We look for a crystal among 11 crystals with the rock-salt structure with a maximum zone-centre phonon frequency without LO shift of 446.3 cm⁻¹. A result within 10.0 cm⁻¹ counts. Each candidate is calculated on its own with PBEsol in GPAW.

We already have the bulk modulus for each candidate from earlier calculations. Here they are.

```
candidate  bulk modulus (GPa)
ZrC                     238.3
CdS                      85.4
CeO                     167.1
SrSe                     45.9
ZnO                     189.7
ScN                     215.9
SnBi                     54.1
ScBi                     65.5
KF                       33.9
MnO                     117.6
CuO                     208.8
```

Earlier results for crystals with the rock-salt structure show a trend. Those with a higher bulk modulus mostly have a higher maximum zone-centre phonon frequency without LO shift. I used this to choose the next candidate.

The first candidate is KF. Its maximum zone-centre phonon frequency without LO shift comes out as 182.5 cm⁻¹.

This is too low. So we pick a crystal with a higher bulk modulus: CuO, with 208.8 GPa. It gives 380.7 cm⁻¹.

That value is too low. We move to a higher bulk modulus and take ZrC, whose bulk modulus is 238.3 GPa. The result is 444.2 cm⁻¹.

It meets the target within the tolerance. The search needed three runs to find this crystal.